Matching a target minimum direct gap within crystals that contain zinc

We are looking for a crystal among 13 crystals that contain zinc with a minimum direct gap of 4.721 eV, give or take 0.100 eV. Each candidate is calculated in turn with PBEsol in VASP.

Earlier calculations give the volume per atom for each candidate:

```
candidate     structure  volume per atom (Å³)
MgZn2S3            P3m1                  20.3
Zn5CdTe6           P31m                  28.9
Ca2ZnMoO6          I4/m                  11.6
CaMg2ZnCd2O6         Cm                  14.1
ZnAlNO           Pmc2_1                  11.1
Sr2ZnWO6         P2_1/c                  12.4
MgZnSi2O6            R3                   8.9
Zn2CdS3            P3m1                  21.0
Zn2SnO4           I-42d                  12.5
Zn3Al2S6             R3                  20.2
ZnCdSe2          Pmn2_1                  25.2
Mg3Zn3Cd2O8          Cm                  12.9
MgZn2Te2Se         Imm2                  27.5
```

The choice is guided by a trend seen in earlier results for crystals that contain zinc: the ones with a larger volume per atom mostly have a smaller minimum direct gap.

We start with Mg3Zn3Cd2O8, which gives 0.601 eV. Too low, so the next candidate should have a smaller volume per atom. We take MgZnSi2O6 (8.9 Å³) and get 4.697 eV. This crystal meets the target of 4.721 eV within the tolerance, and the search ends.